**Si5GeN8 (Pm): reaching a target band gap by varying the share of Si replaced by Sn**

We vary the share of Si replaced by Sn for Si5GeN8 (Pm). The goal is a band gap of 5.57 eV, within 0.20 eV. The calculations use HSE06@PBE in GPAW. Structure relaxation was done separately, with PBEsol. Only a fixed set of settings is available. These are 0, 20, 60, 80 and 100 %.

We start at 100 %. The result is 1.42 eV. The first run was made at an extreme setting. Its result was too low. That leaves only the settings on one side. The next choice is 60 %, which gives 2.67 eV. The last step went the right way but not far enough. So we go further, to 20 %. It gives 4.21 eV. The last change helped, but not enough. We go on to 0 %, which gives 5.60 eV. The result agrees with 5.57 eV within the tolerance. The search ends after four runs. An interpolation between the runs puts exactly 5.57 eV at about 0.4 %.